## Adjusting the thickness of a film with (100) faces to bring MgSiO3 (C2/m) to a target electron affinity

Aim: find the thickness of a film with (100) faces at which MgSiO3 (C2/m) has an electron affinity of 3.264 eV (tolerance 0.007 eV). Method: PBEsol, run in Quantum ESPRESSO 7.5. Only 5.2, 10.3, 15.5 and 20.7 Å can be run, and nothing else is available.

Run 1, at 20.7 Å, gives 3.241 eV.
A value below the target at the end of the range leaves only one direction open. The run with 15.5 Å comes next and gives 3.259 eV.
Inside the tolerance, so search finished. Total: two runs.